Task: among 9 crystals that contain germanium, find one with a formation energy of -2.41 eV/atom, within 0.08 eV/atom. I compute one candidate at a time, using MACE-MPA-0+D3(BJ) in MACE.

Earlier calculations give the mean nearest-neighbour distance of each candidate:

```
candidate          mean nearest-neighbour distance (Å)
ZnCu2GeTe4 (I-4)                                 2.572
SiGeSn2O8 (P3)                                   1.730
TiZn2GeO6 (R3)                                   1.913
MgZnGe2O6 (R3)                                   1.909
GeO2 (P6_3/mmc)                                  1.729
SiGe5P6 (Cm)                                     2.333
Hf3Ge3N8 (Imm2)                                  1.989
SiGeO4 (C222_1)                                  1.655
SiGeBi2Te6 (P31m)                                2.639
```

Earlier results for crystals that contain germanium show that those with a larger mean nearest-neighbour distance mostly have a higher formation energy. I use this to choose candidates.

1. Hf3Ge3N8 comes first. It gives -0.83 eV/atom.
2. That is above the target. Next is SiGeO4, with a smaller mean nearest-neighbour distance of 1.655 Å. Result: -2.39 eV/atom.

So this is the one, and I stop here.